The aim here is to find the biaxial strain in the (001) plane at which the minimum direct gap of SnS (Pnma) reaches 1.38 eV within 0.01 eV, using r2SCAN calculations in the unnamed code. Runs are available at -3, -1.5, 0, +1.5 and +3 % and at no other settings, which means the setting in question can only be one of these.

A first calculation at 0 % yields 1.51 eV. As the result is too high and the direction of change is not yet known, the next run is placed at −3 %, which yields 1.38 eV. The target of 1.38 eV is reached at −3 %, which gives 1.38 eV, after two runs.